Finding a target band gap among crystals of space group Amm2

We calculate the band gap of 15 crystals of space group Amm2 one after another, with r2SCAN+rVV10 in the unnamed plane-wave code, until one lands within 0.10 eV of 1.01 eV. The table lists the formation energy of every candidate, taken from earlier calculations.

| candidate | formation energy (eV/atom) |
|---|---|
| WMoSe6 | −0.033 |
| Sr2ZrGeO6 | −3.059 |
| Li12Mn4SO11 | −1.995 |
| Ba2ZrGeO6 | −3.061 |
| Sr2NbBiO6 | −2.573 |
| ScTaPb2O6 | −2.636 |
| Ba2NbBiO6 | −2.659 |
| AlBPN | −0.214 |
| InBPN | 0.546 |
| In4As3P | −0.353 |
| Ga2PN | 0.034 |
| Ca2ZrGeO6 | −2.976 |
| In2ICl | −0.827 |
| B2PN | −0.275 |
| Hf3Ge3N4O6 | −1.874 |

The choice follows a trend seen in earlier results for crystals of space group Amm2. Those with a higher formation energy mostly have a smaller band gap.

The first calculation treats Sr2ZrGeO6 and yields 3.18 eV. The result exceeds the target. We move to a higher formation energy and pick In4As3P (−0.353 eV/atom), which gives 0.32 eV. A linear estimate points to a formation energy of roughly −1.006 eV/atom. The closest remaining candidate is In2ICl, with −0.827 eV/atom. It yields 1.00 eV. This is the crystal sought. The search takes three runs in all.